**Locating the pressure at which Ba2Zr6BCl17 (I4/m) attains a given mean nearest-neighbour distance**

A series of PBEsol calculations in Quantum ESPRESSO 7.5 was undertaken to establish the pressure at which the mean nearest-neighbour distance of Ba2Zr6BCl17 (I4/m) lies within 0.0008 Å of 2.5190 Å. The runs are restricted to 0, 0.5, 1 and 1.5 GPa, and no other settings are available.

The initial run was made at 0.5 GPa and produced 2.5247 Å. Because pressure usually brings the atoms closer together, a value that is too high indicates which side of the range to pursue. The run at 1.5 GPa was chosen on that basis and yields 2.5167 Å. On a straight-line estimate through the last two results, the target lies at about 1.21 GPa. The next run was therefore made at 1 GPa, the nearest possible setting, and gave 2.5206 Å. Although the target of 2.5190 Å lies between the results of the neighbouring settings 1 GPa and 1.5 GPa, neither result is within the tolerance, and the search concludes here. The closest is 1 GPa, with 2.5206 Å. A linear estimate between the two results puts the target near 1.21 GPa.

The table below gives the complete record of runs, arranged in the order in which they were made.

| pressure (GPa) | mean nearest-neighbour distance (Å) |
|---|---|
| 0.5 | 2.5247 |
| 1.5 | 2.5167 |
| 1 | 2.5206 |